For Si3N4 (I-43d), we look for the biaxial strain in the (111) plane giving a density of 3.138 g/cm³, accepting results within 0.020 g/cm³. The calculations use BLYP in SIESTA. Only the settings -3, -1.5, 0, +1.5 and +3 % are available for runs in this workflow.

The search begins with a run at 0 %. The result is 3.304 g/cm³. Because stretching a crystal usually lowers its density and the current value is too high, the workflow selects +1.5 % as the next setting. It returns 3.224 g/cm³. A straight line through the last two runs reaches the target at about +3.1 %. The nearest available setting is +3 %, which gives 3.144 g/cm³. This meets the target of 3.138 g/cm³ within the tolerance, which concludes the search.